For Ge (diamond), the aim is to locate the share of Ge replaced by Sn at which the lattice parameter a equals 6.3657 Å within 0.0200 Å. The runs below were done with PBE in Quantum ESPRESSO. Calculations for this entry are available only at 0, 25, 62.5, 75 and 100 %.

A first calculation at 75 % returns 6.4276 Å. The result is above what is sought. To learn which way the setting should change, a second calculation is done at 62.5 %, which gives 6.3185 Å. The search ends without a setting inside the tolerance. The target of 6.3657 Å lies between the results for 62.5 % and 75 %, which are neighbours among the available settings, but both miss it. The closest is 62.5 %, with 6.3185 Å. Interpolating linearly between them places the target at roughly 68 %.